Suppose we need the ionisation energy of NbReS4 (single layer) to be 5.686 eV, within 0.007 eV. Calculations with PBE in GPAW tell us which biaxial strain in its plane achieves this. Calculations are available only at the following settings: 0, +0.8, +1.6 and +2.4 %.

We begin at 0 % and obtain 5.735 eV. Starting at the limit of the range, the first run gave too high a value. The remaining settings all lie on one side of it. Of these, +1.6 % comes next. Its run gives 5.639 eV. Drawing a straight line through the two most recent results, the target lies at roughly +0.82 %. At the nearest setting, +0.8 %, the result is 5.686 eV. The result lies within the tolerance of the target value, so no further runs are needed.

The table below lists every run described above, in the order in which it was carried out.

| strain (%) | ionisation energy (eV) |
|---|---|
| 0 | 5.735 |
| 1.6 | 5.639 |
| 0.8 | 5.686 |